This search looks for the pressure that gives TaVO5 (Pm) a lattice parameter c of 6.2902 Å, within 0.0100 Å. Each run is a calculation with PBEsol in VASP 6.6.1. Runs were possible at a fixed set of values, namely 0, 1.5, 3, 4.5 and 6 GPa.

The search begins at 0 GPa, which gives 6.4107 Å.

So far the value is too high. Physics tells us that pressure usually shortens the lattice parameters. That points the search toward 3 GPa. The run there gives 6.2853 Å.

That is within the tolerance, so the search ends here.

Between the runs, an interpolation puts exactly 6.2902 Å at about 2.88 GPa.